Worked example: the pressure at which ScTaPb2O6 (P4/mmm) reaches a given band gap

Here the pressure is varied until the band gap of ScTaPb2O6 (P4/mmm) lies within 0.01 eV of 1.96 eV. Every run uses vdW-DF-cx and the program SIESTA. The crystal structures had been relaxed beforehand with r2SCAN. Only the settings 0, 4, 8 and 16 GPa can be computed. Intermediate values are not available.

We begin at 0 GPa and obtain 2.02 eV. The opening run, at an extreme setting, gave too high a value. That leaves settings on a single side. Next is 4 GPa, with a result of 1.96 eV. This is within the tolerance, so the search stops here.